# Which of the crystals of space group R3m has the wanted maximum zone-centre phonon frequency without LO shift?

Consider 14 crystals of space group R3m. Using PET-OMat-S+D3(BJ) in UPET, we calculate the maximum zone-centre phonon frequency without LO shift candidate by candidate until one reaches 327.25 cm⁻¹ within 20.00 cm⁻¹.

We start from what earlier calculations have already established, namely the bulk modulus of each candidate, given in the table that follows.

| candidate | bulk modulus (GPa) |
|---|---|
| Al5BiSb4 | 52 |
| Si7SnC8 | 200 |
| Y2ScGaN4 | 177 |
| AlGa4As3P2 | 73 |
| Al7Sb3As4 | 63 |
| Ti2BrN2Cl | 53 |
| Hf2BrN2Cl | 48 |
| Zr2BrN2Cl | 51 |
| Al2Ga2BP5 | 95 |
| Zn5Te3S2 | 55 |
| Sc4Al2GaN7 | 219 |
| BiSb3S6 | 36 |
| Cd2AsI | 26 |
| LiAgCl2 | 28 |

Earlier results give a useful hint here. For crystals of space group R3m, a higher bulk modulus mostly goes together with a higher maximum zone-centre phonon frequency without LO shift, so we can use the bulk modulus of each candidate to guide the choice.

Beginning with Cd2AsI, we find 207.09 cm⁻¹.

Since the result is too low, we choose Al7Sb3As4, whose bulk modulus of 63 GPa is higher. The calculation gives 376.04 cm⁻¹.

From a linear estimate through the last two results, the target should lie at a bulk modulus near 52 GPa. Of the candidates still open, Al5BiSb4 at 52 GPa is nearest. It gives 327.87 cm⁻¹.

With this result the search ends, since the crystal matches the target of 327.25 cm⁻¹.